# Control of mean nearest-neighbour distance in W2Sn2Se5S3 (P3m1) by pressure

We determine, with PBE+D3(BJ) calculations in VASP, the pressure that brings the mean nearest-neighbour distance of W2Sn2Se5S3 (P3m1) to 2.5816 Å within 0.0020 Å. Calculations are available only at 0, 2, 4, 6 and 8 GPa.

A first calculation at 8 GPa gives 2.5555 Å.

So far the value is too low. The next setting, 4 GPa, is chosen on the side indicated by the fact that pressure usually brings the atoms closer together, and it gives 2.5714 Å.

A straight line through the last two runs reaches the target at about 1.4 GPa. The nearest available setting is 2 GPa, which gives 2.5803 Å.

This meets the target of 2.5816 Å within the tolerance, and no further runs are needed.